### Which of the crystals of space group Cmce came closest to the wanted density

In this example we had 12 crystals of space group Cmce and wanted to find one with a density of 15.65 g/cm³, within 0.60 g/cm³. We calculated the density with PBE in VASP, one candidate at a time.

Before starting, we collected the known mean atomic mass of each candidate in a table.

```
candidate  mean atomic mass (u)
SnO                          67
Ta                          181
PbO2                         80
Cd                          112
K                            39
Mo                           96
Mg                           24
O                            16
Te                          128
Au                          197
In                          115
Co                           59
```

Our choice was guided by earlier results for crystals of space group Cmce. In those, a higher mean atomic mass had mostly come with a higher density.

The search started with PbO2. The calculation gave 9.96 g/cm³.

Since the value was too low, the next candidate needed a higher mean atomic mass. We took Te (128 u), which gave 5.72 g/cm³.

Against the rule of thumb, Te took us further from the target. This showed that the mean atomic mass alone did not decide the result, and the search went on. Since the value was too low, the next candidate needed a higher mean atomic mass. We took Au (197 u), which gave 17.32 g/cm³.

A straight line through the last two results put the target at a mean atomic mass of about 187 u. Of the candidates left, Ta came nearest (181 u), and it gave 15.68 g/cm³.

Since this matched the target of 15.65 g/cm³ closely enough, we had found the crystal we wanted.